Using PBE in Quantum ESPRESSO 7.5, the maximum gap near the Fermi level of 13 point defects in crystals that contain silicon is calculated one candidate at a time until one lies within 0.100 eV of 0.798 eV. Values of the change in volume per atom for all candidates were available from earlier calculations and are collected below.

| candidate | crystal structure | defect | change in volume (%) |
|---|---|---|---|
| Si2N2O | Cmc2_1 | Ge-doped, cell of 30 atoms | 1.302 |
| Si7GeSn2 | Cm | 7.14% B | −4.425 |
| Y2Si3N4O3 | P-42_1m | Al-doped, cell of 48 atoms | 1.274 |
| Si3Ge3N8 | P-6 | S-doped, cell of 28 atoms | 6.392 |
| Si2PbC3 | Imm2 | P-doped, cell of 30 atoms | −0.441 |
| Zr2HfSiO8 | Cmmm | V-doped, cell of 48 atoms | −1.386 |
| Ge2SiN4 | Cc | In-doped, cell of 28 atoms | 3.237 |
| Si3GeO8 | P2/m | 8.33% B | 0.913 |
| Hf3Si3N8 | R3 | Ge-doped, cell of 28 atoms | 5.257 |
| Si4SnC5 | P3m1 | 5% B | 1.007 |
| MgSiO3 | Imm2 | Ge-doped, cell of 30 atoms | 2.325 |
| TiSiC2 | P3m1 | Sc-doped, cell of 36 atoms | 1.086 |
| SiGe3O8 | P2/m | 3.12% N | 0.464 |

Among point defects in crystals that contain silicon, a larger change in volume per atom has mostly gone with a larger maximum gap near the Fermi level in earlier results, and the search uses this as a guide.

1. For the first candidate, Si7GeSn2 with 7.14% B, the maximum gap near the Fermi level comes out as 0.271 eV.
2. This lies below the target. With its larger change in volume per atom of −1.386 %, V-doped Zr2HfSiO8 is calculated next and gives 0.779 eV.

The crystal matches the target value 0.798 eV within the tolerance, which ends the search.